Finding the biaxial strain in the (001) plane that gives TiSi2C3 (I-4m2) a target basal-plane lattice thermal conductivity at 300 K

Using UPET 0.3.1 at the PET-OMAD-S level, we searched for the biaxial strain in the (001) plane giving TiSi2C3 (I-4m2) a basal-plane lattice thermal conductivity at 300 K of 141.50 W/(m K), within 0.20 W/(m K). We can carry out calculations at -1, -0.5, 0, +0.5 and +1 %, and at no other settings.

The run at 0 % comes out at 139.77 W/(m K). The value is below the target. With only one point the direction is unclear, so a second run at +0.5 % was made, giving 138.74 W/(m K). A straight line through the last two runs reaches the target at about -0.84 %. The nearest available setting is -1 %, which gives 141.38 W/(m K). Close enough to 141.50 W/(m K), so the search is complete.